Target: a volume per atom of 16.860 Å³ (within 0.060 Å³) for SnSiO4 (P2). The share of Si replaced by Ge is varied and each setting is calculated with PBE in VASP. The entries for this crystal cover 0, 33.3, 66.7 and 100 % and no other settings.

A first calculation at 0 % yields 16.491 Å³. Because the first run, at the end of the range, gave too low a value, all remaining candidates lie on one side. The next is 66.7 %, with a result of 16.961 Å³. With the target between the values at 0 % and 66.7 %, 33.3 % is tried next and gives 16.684 Å³. No available setting meets the target. The neighbouring settings 33.3 % and 66.7 % bracket 16.860 Å³, yet both results fall outside the tolerance. Setting 66.7 % comes closest with 16.961 Å³, and linear interpolation places the target near 55 %.